### Looking through crystals of space group Imm2 that contain selenium for a given effective electron mass

The question is which of 9 crystals of space group Imm2 that contain selenium has an effective electron mass of 0.08 mₑ, within 0.01 mₑ. We calculate the effective electron mass with r2SCAN in the unnamed code, one candidate at a time. Each candidate's minimum direct gap is already known from earlier calculations, and the table shows them.

```json
[
  {"candidate": "Cd5TeSe3S", "minimum direct gap (eV)": 0.9},
  {"candidate": "Cd5Se4S", "minimum direct gap (eV)": 1.1},
  {"candidate": "Zn3Te2Se", "minimum direct gap (eV)": 1.6},
  {"candidate": "Zn5Hg2Te6Se", "minimum direct gap (eV)": 0.8},
  {"candidate": "Al2Se2S", "minimum direct gap (eV)": 2.7},
  {"candidate": "Mg5Hg2Te6Se", "minimum direct gap (eV)": 1.7},
  {"candidate": "Mg2Zn2CdSe5", "minimum direct gap (eV)": 2.0},
  {"candidate": "ZnCd4Se5", "minimum direct gap (eV)": 1.1},
  {"candidate": "ZnCdHgSe3", "minimum direct gap (eV)": 0.5}
]
```

We can lean on what is known for crystals of space group Imm2 that contain selenium. There, those with a larger minimum direct gap have mostly shown a larger effective electron mass, and this guides the choice. So we try ZnCd4Se5 first, and the effective electron mass is 0.10 mₑ. Since that's too high, we look for a smaller minimum direct gap. For Cd5TeSe3S the minimum direct gap is 0.9 eV, and the result is 0.10 mₑ. The value is above the target, so we move to Zn5Hg2Te6Se, with its smaller minimum direct gap of 0.8 eV. It gives 0.08 mₑ. Since the result is within the tolerance of the target value, this is the crystal we wanted.